Which of the films that contain tin meets a target surface energy

The task is to find which of 12 films that contain tin has a surface energy of 0.5 J/m², to within 0.1 J/m². Calculations with PET-OMat-S in UPET give the surface energy of one candidate at a time.

The following table reports the mean nearest-neighbour distance of each candidate as known from earlier calculations.

```
candidate      crystal structure    film  mean nearest-neighbour distance (Å)
SnTe(001)              rock salt   6.3 Å                                2.938
AuSn(110)                 P4/mmm   4.9 Å                                2.933
NiAg2Sn(100)              Pmn2_1   4.6 Å                                2.685
GeSn(100)                   C2/m  10.7 Å                                2.727
Si6SnC(11-20)                R3m  11.2 Å                                2.135
SnO2(001)               P4_2/mnm   8.0 Å                                2.031
Pt2Sn3(0001)            P6_3/mmc  13.0 Å                                2.742
SiSnC2(110)                I-42d  10.1 Å                                1.934
NiCuAgSn(110)              F-43m   4.4 Å                                2.626
VCo2Sn(110)              Heusler   8.4 Å                                2.432
CuAgSn(001)               I4/mmm  18.9 Å                                2.742
Nb3Sn(111)            Cu3Au type   7.2 Å                                2.903
```

The choice follows a trend from earlier results for films that contain tin: those with a larger mean nearest-neighbour distance mostly have a lower surface energy.

The search starts with SiSnC2(110), whose surface energy comes out at 2.2 J/m². The value lies above the target, and Nb3Sn(111), with a larger mean nearest-neighbour distance of 2.903 Å, comes next. The calculation yields 1.6 J/m². Too high, so we pick a crystal with a larger mean nearest-neighbour distance. The choice is SnTe(001), at 2.938 Å, which gives 0.1 J/m². The result falls short of the target. We turn to a crystal with a smaller mean nearest-neighbour distance, AuSn(110) with 2.933 Å, and obtain 0.4 J/m². This crystal is the one the search looks for, so the search ends.